### Matching a target maximum zone-centre phonon frequency without LO shift within crystals of space group P2_1/m

We search among 11 crystals of space group P2_1/m for a crystal with a maximum zone-centre phonon frequency without LO shift of 3656.03 cm⁻¹, within 100.00 cm⁻¹. We calculate the maximum zone-centre phonon frequency without LO shift for one candidate at a time with PBE+D3(BJ) in VASP. We list the mean nearest-neighbour distance of all candidates, taken from earlier calculations, in the table below.

```
candidate	mean nearest-neighbour distance (Å)
ZnSnO2	2.0568
LiHO	1.2971
HfS3	2.3325
CdSCl	2.5202
In2SeS	2.6215
NaHO	1.4217
HfTiN2Cl2	2.1866
GeSeS	2.4608
TiS3	2.2475
ZrS3	2.3378
Ga2SeS	2.4216
```

The choice of candidates follows a trend seen in earlier results for crystals of space group P2_1/m. In these, a larger mean nearest-neighbour distance usually comes with a lower maximum zone-centre phonon frequency without LO shift.

Our first calculation, for HfS3, gives 506.41 cm⁻¹.

Since the result is too low, the next candidate has a smaller mean nearest-neighbour distance. LiHO (1.2971 Å) gives 3705.64 cm⁻¹.

This makes it the crystal sought, and the search stops here.